## Which pressure gives TaNbCo6 (P4/mmm) the wanted density of states near the Fermi level

The task is to find the pressure at which TaNbCo6 (P4/mmm) has a density of states near the Fermi level of 0.915 states/eV per atom, to within 0.005 states/eV per atom. The calculations use PBE in GPAW. The calculations can be set up for the following settings and no others: 0, 4, 8, 12 and 16 GPa.

A first run at 8 GPa returns 0.940 states/eV per atom. The result exceeds the target. A second run at 4 GPa is needed to see the trend, and it yields 0.967 states/eV per atom. The last two runs define a line that meets the target near 11.7 GPa. Running at 12 GPa, the nearest setting, gives 0.916 states/eV per atom. This meets the target of 0.915 states/eV per atom within the tolerance, and the search stops.

The table below lists all runs described above, in the order in which they were made.

```
pressure (GPa)	DOS within 0.2 eV of the Fermi level (states/eV per atom)
8	0.940
4	0.967
12	0.916
```